Question: at what share of Be replaced by Zn does the lattice parameter a of BeO (wurtzite) reach 2.696 Å, within 0.030 Å? I answered this with MACE-MPA-0 calculations in MACE 0.3.16. The setting can only take the values 0, 16.7, 50, 83.3 and 100 %.

First run, at 16.7 %: 2.815 Å. That is too high, and one run does not show which direction helps, so I ran 0 % as well: 2.714 Å. This meets the target within the tolerance. Total: two runs.